Which biaxial strain in the (001) plane gives Ni3O4 (Fd-3m) a density of 6.120 g/cm³, within 0.004 g/cm³, is determined here by calculations with r2SCAN in the unnamed plane-wave code. Runs could be performed at 0, +1, +2 and +3 % and at no other settings.

The first run, at 0 %, gives 6.155 g/cm³. Here the value was too high, and stretching a crystal usually lowers its density. The next setting chosen on that basis was +2 %, giving 6.086 g/cm³. On a straight line through the two latest results, the target falls at about +1.0 %, and the run at +1 %, the nearest available setting, gives 6.117 g/cm³. Since this is within the tolerance of the target value, the search was complete after three runs.